At what strain along [100] under uniaxial stress does Ti2AlCu (Cmmm) reach a density of states near the Fermi level of 0.949 states/eV per atom, to within 0.005 states/eV per atom? I run r2SCAN calculations in VASP 6.6.1 to answer that. Keep in mind that the setup allows 0, +1.2, +2.4 and +3.6 % and nothing else.

I start at 0 % and get 0.922 states/eV per atom. A value below the target came from the very first run, which used an extreme setting. Only the settings on the opposite side are left, and +1.2 % is tried next, giving 0.951 states/eV per atom. With 0.951 states/eV per atom at +1.2 %, the target is met after two runs.